## The share of Ru replaced by Al that gives ScRu (CsCl type) a chosen bulk modulus

The task is to find a share of Ru replaced by Al for ScRu (CsCl type). At that share of Ru replaced by Al, the bulk modulus should be 134 GPa, within 3 GPa. Calculations with r2SCAN in the unnamed code answer this. The settings at which a calculation may be performed are restricted to 0, 25, 50, 75 and 100 %.

The first result is 82 GPa. It comes from the run at 100 %.

An end setting was tried first, and the value was too low. The remaining settings all lie on one side of it. Next comes 75 %, which gives 100 GPa.

The last two runs give a straight line. That line hits the target at roughly 28 %. So the next run is at 25 %. It yields 134 GPa.

The target is met within the tolerance. That ends the search after three runs.

All runs are collected in the table below. The order is the order of calculation.

<table>
<tr><th>share replaced (%)</th><th>bulk modulus (GPa)</th></tr>
<tr><td>100</td><td>82</td></tr>
<tr><td>75</td><td>100</td></tr>
<tr><td>25</td><td>134</td></tr>
</table>